The band gap of crystals that contain indium: a search for a wanted value

Among 12 crystals that contain indium, we look for one whose band gap is 1.22 eV, to within 0.04 eV. Each candidate is calculated separately with PBE, using SIESTA. The crystal structures used here had been relaxed beforehand with r2SCAN. Each candidate comes with a known mean atomic mass, listed here.

| candidate | mean atomic mass (u) |
|---|---|
| In2CO3 (P6_3/mcm) | 48.27 |
| Y3InC (Pm-3m) | 78.71 |
| Sc4InBAs6 (P3m1) | 62.92 |
| Sc2Al2Ga2InN7 (Imm2) | 35.44 |
| InAuPd2Sn (P3m1) | 128.67 |
| InPd3 (I4/mmm) | 108.52 |
| Ga3InHg2Se8 (C2) | 96.92 |
| Sc4InBN6 (P3m1) | 32.46 |
| Ba2TaInO6 (P4/mmm) | 66.64 |
| Sc3In2N5 (I4/mmm) | 43.45 |
| AlGa3In2As6 (Cm) | 76.28 |
| Ba10Al10InSn (Pmm2) | 85.30 |

For crystals that contain indium, earlier results suggest a simple trend: the mean atomic mass and the band gap tend to move in opposite directions, so a higher mean atomic mass mostly means a smaller band gap. We let this trend guide the search.

We start the search with Sc4InBAs6 and obtain 0.19 eV. The result is below the target. We therefore choose a candidate with a lower mean atomic mass, namely Sc2Al2Ga2InN7 at 35.44 u, and obtain 1.22 eV. Since this falls within the tolerance, this crystal is the answer, found after two runs.